## Dependence of the lattice parameter a of SiSn (C2/m) on the share of Sn replaced by Ge

At what share of Sn replaced by Ge does the lattice parameter a of SiSn (C2/m) come to 7.088 Å, within 0.030 Å? To find out, calculations were run with PBEsol in VASP. Calculations are available only at the settings 0, 25, 50, 75 and 100 %.

The first run, at 0 %, gives 7.336 Å.
First run: extreme setting, value too high. Only the settings on one side remain, so 25 % comes next. Result: 7.209 Å.
A linear estimate from the last two results places the target near 49 %. The closest setting that can be used is 50 %, and it yields 7.073 Å.
This is close enough to the target of 7.088 Å, and the search stops.